At which share of N replaced by C does the mean nearest-neighbour distance of HfN (rock salt) reach 2.2775 Å within 0.0030 Å? Determined by calculations with PBE in CP2K. Runs are possible only at 0, 25, 50, 75 and 100 %.

First run at 100 % gives 2.3195 Å.

75 % is tried next, as the first run, made at the outermost setting, came out too high and left settings on one side only. Result: 2.3053 Å.

By a straight line through the last two runs, the target lies at about 26 %. Run at 25 %, the nearest available: 2.2765 Å.

That matches 2.2775 Å within tolerance, and the search stops here, after three runs.

Below are all runs, in the order they were made.

```
share replaced (%)  mean nearest-neighbour distance (Å)
100                                              2.3195
75                                               2.3053
25                                               2.2765
```